Our question is which of 14 crystals of space group I-4m2 has a mean nearest-neighbour distance equal to 2.9230 Å, within a tolerance of 0.0300 Å. We answer it by calculating one candidate at a time, with PET-OMAD-S in UPET 0.3.1. We already know the mean atomic mass of all candidates. It is listed below.

| candidate | mean atomic mass (u) |
|---|---|
| CsKAgBiI4Br2 | 115.6 |
| Ga3BiN2 | 74.4 |
| Ga3SbN2 | 59.8 |
| RbRuMoAs2 | 86.5 |
| SrCuAuGe2 | 98.7 |
| Al5As2P3 | 37.8 |
| In2CuAsS2 | 72.0 |
| TiTa2NbC4 | 68.8 |
| Ga3In2SbAs4 | 86.0 |
| GaGeSbS4 | 56.1 |
| MoGeO4 | 38.8 |
| Al2InAs2P | 58.3 |
| Ga3AsN2 | 52.0 |
| GaIn2N3 | 56.9 |

Among crystals of space group I-4m2, a higher mean atomic mass has mostly gone together with a larger mean nearest-neighbour distance in earlier results. This helps us decide which candidate to try next.

Our starting candidate is TiTa2NbC4, whose mean nearest-neighbour distance is found to be 2.1921 Å.

Because this is too low, the next run is for CsKAgBiI4Br2, a crystal with a higher mean atomic mass (115.6 u). It yields 3.0857 Å.

A straight line through the last two results places the target at a mean atomic mass of about 107.1 u. Of the remaining candidates, SrCuAuGe2 comes nearest, with 98.7 u, and it gives 2.6934 Å.

After three runs, the search can be brought to a close. The results so far, read together with the guiding rule, place the mean atomic mass of the wanted crystal between 98.7 u and 115.6 u. None of the candidates not yet tried lies in this interval. The nearest value obtained was that of CsKAgBiI4Br2, at 3.0857 Å.